## Matching a target transverse speed of sound within a set of crystals that contain niobium

Among 13 crystals that contain niobium, one with a transverse speed of sound of 2.4 km/s, within 0.1 km/s, was searched for by calculating candidates one by one with PET-MAD-S 1.6 in UPET 0.3.1. The table below lists the known mean atomic mass of each candidate.

\begin{tabular}{lr}
\hline
candidate & mean atomic mass (u) \\
\hline
NbAlRu (Amm2) & 73.65 \\
Ti3Nb2Al3 (P6\_3/mcm) & 51.29 \\
TiNbCN (I-4m2) & 41.70 \\
Ta2NbWO8 (P2/m) & 63.89 \\
TaNb2Ge6 (C222) & 89.17 \\
NbAlRu2 (Heusler) & 80.51 \\
NbAlC (R3m) & 43.97 \\
NbAlPtRu (P4mm) & 104.01 \\
Ti2TaNbSi8 (Pm) & 49.52 \\
Nb4As3P (C2) & 78.42 \\
NbWSiC (P3m1) & 79.21 \\
HfNbSiC (R3m) & 77.87 \\
HfNb2MoC4 (C2/m) & 63.54 \\
\hline
\end{tabular}

Among crystals that contain niobium, a higher mean atomic mass has mostly gone with a lower transverse speed of sound in earlier results. The search was guided by this relation.

1. For NbAlC, the first candidate, the calculated transverse speed of sound is 3.9 km/s.
2. With the value above the target, we turned to TaNb2Ge6, whose mean atomic mass is higher at 89.17 u, giving 3.5 km/s.
3. Being too high, the value calls for a higher mean atomic mass. For NbAlPtRu, with 104.01 u, the result is 2.4 km/s.

NbAlPtRu meets the target with 2.4 km/s, after three runs.